**Finding the biaxial strain in the (0001) plane that gives InBSbP (R3m) a chosen volume per atom**

Calculations with PET-OMat-S, run in UPET 0.3.1, can tell us at which biaxial strain in the (0001) plane the volume per atom of InBSbP (R3m) comes to 23.4 Å³, within a tolerance of 0.1 Å³. The calculations can only be carried out at a fixed set of settings, namely -1.5, 0, +1.5 and +3 %.

At 0 %, the starting point, the result is 22.3 Å³. It is known that stretching a crystal usually gives it more volume. Because the result obtained so far is too low, the next run uses +3 %, and it yields 23.4 Å³. The target of 23.4 Å³ has now been reached closely enough, and the search finishes after two runs.